Re (hcp): elastic constant C13 against pressure

Target: elastic constant C13 of Re (hcp) equal to 235 GPa ± 1 GPa, varying the pressure. Method: PBEsol, run in Quantum ESPRESSO. The set of permitted settings is restricted to 0, 2, 4 and 8 GPa.

A first calculation at 0 GPa returns 233 GPa. An extreme setting was used first and gave a value below the target. The search is thus confined to the settings on the opposite side, of which 2 GPa is taken next. It yields 239 GPa. Between the neighbouring settings 0 GPa and 2 GPa the result passes 235 GPa, yet both results lie outside the tolerance. The best available setting is 0 GPa, giving 233 GPa. A linear estimate puts the target at roughly 0.7 GPa.